Here is how I looked for the strain along [100] under uniaxial stress that brings the volume per atom of Ti4Si3Ge (P2/m) to 14.656 Å³, within 0.010 Å³. All runs used PET-OMAD-S in UPET 0.3.1. For the setting itself, the options are limited to 0, +1.5, +3 and +4.5 %.

I started at 0 %, which gave 14.464 Å³.

With the current value too low, and given that stretching a crystal usually gives it more volume, the sensible next step was +3 %. It produced 14.656 Å³. With that, the target of 14.656 Å³ is met within the tolerance, and the search is done.